# A screen of crystals of space group P-62m by density

The question here is which of 10 crystals of space group P-62m reaches a density of 9.7 g/cm³, within 0.2 g/cm³. Candidates are calculated one after the other with PBEsol, using GPAW.

The following table shows the mean atomic mass of all candidates, known in advance.

```
candidate    mean atomic mass (u)
ZrO                            54
ZrMoSi                         72
ScAgSn                         91
Ba2H3NO6                       32
Fe6SiGe2                       56
Hf3Co3SiGe2                    98
NbCrPb                        117
MnRuAs                         77
Zr3Cu4Pb2                     105
TiNbGe                         71
```

Within crystals of space group P-62m, previous results show a link between the two properties: a higher mean atomic mass mostly means a higher density. The next candidate is chosen with this in mind.

ZrO is calculated first, with a result of 7.1 g/cm³.

That is below the target. The next candidate therefore has a higher mean atomic mass: ScAgSn, at 91 u, which gives 7.3 g/cm³.

To bring the result up, the search picks a crystal with a higher mean atomic mass: NbCrPb (117 u). It gives 10.9 g/cm³.

By a linear estimate from the last two results, the target corresponds to a mean atomic mass near 108 u. The closest remaining candidate is Zr3Cu4Pb2 (105 u), which yields 9.7 g/cm³.

It matches the target of 9.7 g/cm³, so the search ends here.